Search among chlorine-doped crystals for a given substitution energy

Among 11 chlorine-doped crystals, which one reaches a substitution energy of 1.757 eV within 0.100 eV? r2SCAN calculations in VASP 6.6.1 test one candidate at a time.

Each candidate's distance to the site's neighbours, as found in earlier calculations, appears in the table below.

```
candidate   crystal structure                      defect  mean distance to neighbours (Å)
RuO2                 P4_2/mnm  Cl-doped, cell of 24 atoms                            2.217
Ba2SrSn3O9              P-3m1  Cl-doped, cell of 30 atoms                            2.533
MgSe                 wurtzite  Cl-doped, cell of 36 atoms                            2.646
AlCuSe2                 I-42d  Cl-doped, cell of 32 atoms                            3.016
Zr4CN3                   P2/m  Cl-doped, cell of 32 atoms                            2.517
Cd4Te3Se                 Pmm2  Cl-doped, cell of 32 atoms                            2.857
In2PTe                   R-3m  Cl-doped, cell of 28 atoms                            3.059
CsO                      Immm  Cl-doped, cell of 32 atoms                            3.143
Na4SeSO8                 F222  Cl-doped, cell of 28 atoms                            2.685
LaCuSO                 P4/nmm  Cl-doped, cell of 32 atoms                            3.222
CdSn2Te2Se               P3m1  Cl-doped, cell of 24 atoms                            3.079
```

The search is guided by a trend seen in earlier results for chlorine-doped crystals: where the distance to the site's neighbours is larger, the substitution energy is mostly lower. The search starts with Cl-doped CsO, which gives -0.394 eV. The result is too low. A crystal with a smaller distance to the site's neighbours follows, Cl-doped MgSe at 2.646 Å, and gives 1.751 eV. Its result meets the target of 1.757 eV within the tolerance, and the search among the crystals ends.